Using PBEsol in the unnamed plane-wave code, we seek the isotropic strain for which the pressure of Ga2O3 (corundum) comes to -4 GPa, allowing a tolerance of 1 GPa. Runs were possible at +0.75, +1.5, +2.25 and +3 % and at no other settings, which limits the question to these points.

We begin at +2.25 %, which yields -13 GPa. The value so far was too low. Because compressing the lattice raises the pressure, the next run used +1.5 %, which gave -9 GPa.

From the last two runs, a linear estimate puts the target at roughly +0.56 %. At +0.75 %, the closest setting available, the result is -5 GPa. This lies within the tolerance, so the search ends here.